For a set of 12 crystals that contain carbon, the task is to find one with a density of 6.641 g/cm³, within 0.200 g/cm³. Candidates are calculated one by one with PBE in CP2K 2026.2. Each candidate's mean atomic mass is known in advance and is given in the following table.

| candidate | mean atomic mass (u) |
|---|---|
| TiNbAsC (R3m) | 56.93 |
| Si3Sn2C (P3m1) | 55.61 |
| Ti2CN (P-3m1) | 30.44 |
| HfMoCN (P3m1) | 75.11 |
| Ti2AlC (P6_3/mmc) | 33.68 |
| TaNb2C3 (Immm) | 67.13 |
| HfSi3C4 (P3m1) | 38.85 |
| ReMoC2S2 (P2/m) | 61.72 |
| SiPbC2 (I-42d) | 64.83 |
| Ga2CO (R-3m) | 41.86 |
| Ti3CN2 (C2/c) | 30.60 |
| Al3InC3 (P-6m2) | 33.11 |

Among crystals that contain carbon, a higher mean atomic mass has mostly come with a higher density in earlier results. The search used this to decide which candidate to try. Starting with ReMoC2S2, the calculated density is 7.069 g/cm³. The result is above the target, so we choose a crystal with a lower mean atomic mass, namely Si3Sn2C (55.61 u). It gives 4.195 g/cm³. A linear estimate from the last two results points to a mean atomic mass of about 60.81 u. The closest remaining candidate is TiNbAsC, with 56.93 u, which gives 6.711 g/cm³. This crystal is therefore the one the search was looking for.